The question now is at which thickness of a film with (010) faces the minimum direct gap of MgGeN2 (Pna2_1) reaches 2.033 eV, to within 0.006 eV. I answer it with PBE calculations in VASP. Keep in mind that the only settings I am able to compute are 6.7, 10, 13.3 and 16.6 Å.

My first calculation is at 16.6 Å. It gives 2.157 eV.

My first run used a setting at one end of the range, and the value came out too high. That leaves settings on one side only, so I try 10 Å next, which gives 2.068 eV.

Right direction, too small a step. Moving on to 6.7 Å, I find 2.031 eV.

This is near enough to 2.033 eV, and the search is finished.

For reference, here are all of these runs in the order I carried them out.

```json
[
  {"thickness (Å)": 16.6, "minimum direct gap (eV)": 2.157},
  {"thickness (Å)": 10, "minimum direct gap (eV)": 2.068},
  {"thickness (Å)": 6.7, "minimum direct gap (eV)": 2.031}
]
```